For Au5Sn (R32), the pressure is varied until the density equals 17.90 g/cm³ within 0.09 g/cm³. All runs use rev-vdW-DF2 in VASP 6.6.1. Runs can be performed at the following settings only: 0, 5, 10, 15 and 20 GPa.

First, 0 GPa is tried, giving 16.54 g/cm³. The value so far is too low. Since pressure raises the density, 5 GPa was run next. It gave 17.13 g/cm³.

A straight line through the two latest results meets the target at about 11.5 GPa. The setting 10 GPa is taken as nearest and gives 17.64 g/cm³. The step went the right way and fell short, so 15 GPa is tried next. It gives 18.10 g/cm³. A target of 17.90 g/cm³ falls between the results of the adjacent settings 10 GPa and 15 GPa. Both miss the tolerance. The best available is 15 GPa, at 18.10 g/cm³. The target is reached at about 12.8 GPa on a straight line between the two results.